### Matching a target minimum direct gap within crystals that contain bismuth

We search 14 crystals that contain bismuth for a minimum direct gap of 4.39 eV, within 0.10 eV, with one HSE06 calculation in the unnamed plane-wave code per candidate. The mean nearest-neighbour distance of each candidate, known from earlier calculations, is listed below.

```
candidate           mean nearest-neighbour distance (Å)
MgBi2O6 (C2/m)                                    2.014
GaBiTeO6 (P312)                                   1.979
Bi2SeO2 (I4/mmm)                                  2.503
LaBiO4 (C2/c)                                     2.098
BiVO4 (I4_1/amd)                                  1.817
NbBiO4 (I4_1/a)                                   1.955
Ba2TaBiO6 (C2/m)                                  2.167
CuBiS2 (I-42d)                                    2.448
TaNbBi2O8 (P2)                                    1.996
LuAl2BiO6 (P4/mmm)                                2.001
Sr2ScBiO6 (R-3)                                   2.165
SrAgBiSe3 (P2_1/m)                                2.843
YBiSeO2 (Cmcm)                                    2.458
BiFeO3 (R3c)                                      2.002
```

The choice uses the trend found earlier for crystals that contain bismuth: a larger mean nearest-neighbour distance mostly comes with a smaller minimum direct gap.

For the first candidate, Bi2SeO2, the minimum direct gap is 2.19 eV. A smaller mean nearest-neighbour distance should raise the result, so NbBiO4 (1.955 Å) is calculated next, giving 4.36 eV. The search therefore ends here, with this crystal as the one sought.